We have 13 crystals that contain phosphorus and want one whose band gap is 1.76 eV, give or take 0.05 eV. We calculate the band gap for one candidate after another with G0W0@HSE06 in VASP 6.6.1. Before these calculations, we relax the crystal structures with a different method, HSE06. The mean atomic mass is known for each crystal, and we list it below:

| candidate | structure | mean atomic mass (u) |
|---|---|---|
| AlInP2 | P3m1 | 50.9 |
| Al3BP4 | Amm2 | 27.0 |
| Cd2Si2AsP3 | C2 | 56.1 |
| Al3B3SbP2N3 | P31m | 28.3 |
| Mg2SiPbP4 | I-4 | 51.0 |
| MgSiP2 | I-42d | 28.6 |
| InB4Sb4P | I-4 | 67.6 |
| Al3InP4 | Amm2 | 40.0 |
| Ga4InSb4P | I-4 | 91.2 |
| MgPbP2 | I-42d | 73.4 |
| Cd2Sn2AsP3 | C2 | 78.8 |
| GaBAsP | Pmm2 | 46.6 |
| GaInAsP | Pmm2 | 72.6 |

We lean on a trend from earlier results. In crystals that contain phosphorus, the ones with a higher mean atomic mass mostly show a smaller band gap, and that tells us where to look.

1. We try Al3BP4 first and find 1.92 eV.
2. The result is above the target, so we go for a higher mean atomic mass. With Al3B3SbP2N3, at 28.3 u, we get 1.78 eV.

With 1.78 eV, Al3B3SbP2N3 meets the target of 1.76 eV, and we stop.